For Be3CS (P3m1), the band gap is to be brought to 1.373 eV within 0.020 eV by choosing the biaxial strain in the (0001) plane. Runs use PBE+D3(BJ) in Quantum ESPRESSO. Runs are possible only at -3.6, -2.4, -1.2 and 0 %.

The search begins at −3.6 %, which gives 1.111 eV. The first run used the setting at one end of the range, and its value was too low. Only settings on one side remain, so −2.4 % is next. It gives 1.303 eV. Still short of the target, so the search continues in the same direction to −1.2 %, giving 1.415 eV. The search ends without a match. −2.4 % and −1.2 % are neighbours among the available settings, and their results bracket 1.373 eV, yet both fall outside the tolerance. The closer one is −1.2 %, with 1.415 eV. Linear interpolation puts the target at about −1.6 %.